# Screening of point defects in crystals that contain titanium for a target change in volume per atom

Which of 9 point defects in crystals that contain titanium has a change in volume per atom of 1.5 %, within 0.3 %? Candidates are calculated one after another with PBE, run in ABINIT.

Values of distance to the site's neighbours from earlier calculations are given for each candidate in the table below.

| candidate | crystal structure | defect | mean distance to neighbours (Å) |
|---|---|---|---|
| Ti2CN | R-3m | 25% O | 2.1998 |
| HfTi2CN2 | P3m1 | 25% Nb, +1% biaxial strain in the (0001) plane | 2.2260 |
| TiC | rock salt | Hf-doped, cell of 32 atoms | 2.2274 |
| TiSiO4 | Pmn2_1 | 12.5% As | 2.5232 |
| ZrTiVN3 | P-3m1 | 16.7% S | 2.6554 |
| PbTiO3 | P4mm | 25% Al | 1.8058 |
| Ba2ZrTiO6 | Fm-3m | 16.7% N | 2.1248 |
| TiSi5C6 | P3m1 | 20% P | 1.8719 |
| LiTi2Ag | P4mm | 25% Hf | 3.0142 |

Earlier results for point defects in crystals that contain titanium show that those with a larger distance to the site's neighbours mostly have a larger change in volume per atom. This was used to guide the choice. The first candidate is TiSi5C6 with 20% P, with a change in volume per atom of -0.5 %. The result is too low, so a crystal with a larger distance to the site's neighbours is taken next: Ti2CN with 25% O, with 2.1998 Å. It gives 0.4 %. A straight line through the last two results puts the target at a distance to the site's neighbours of about 2.6006 Å. Of those left, ZrTiVN3 with 16.7% S comes nearest (2.6554 Å) and gives 8.5 %. A linear estimate from the last two results places the target near a distance to the site's neighbours of 2.2617 Å. The closest remaining candidate, Hf-doped TiC at 2.2274 Å, gives 1.6 %. This crystal is the one sought, and the search ends.